### The maximum zone-centre phonon frequency without LO shift of PdPtSi2 (P2_1/m) as a function of the biaxial strain in the (010) plane

At what biaxial strain in the (010) plane does the maximum zone-centre phonon frequency without LO shift of PdPtSi2 (P2_1/m) come to 391.9 cm⁻¹, within a tolerance of 0.5 cm⁻¹? This is settled by calculations at the PET-OMat-S level in UPET. Calculations are, however, available only at -3, -2, -1 and 0 %, so the answer must be drawn from these settings alone.

The calculation at -2 % returns 395.9 cm⁻¹. To learn how the value responds, a second calculation is carried out at -1 %, the first having come out too high. It yields 391.8 cm⁻¹. This agrees with the target of 391.9 cm⁻¹ to within the tolerance, and the search ends after two runs. The runs, interpolated, suggest that 391.9 cm⁻¹ itself corresponds to approximately -1.02 %.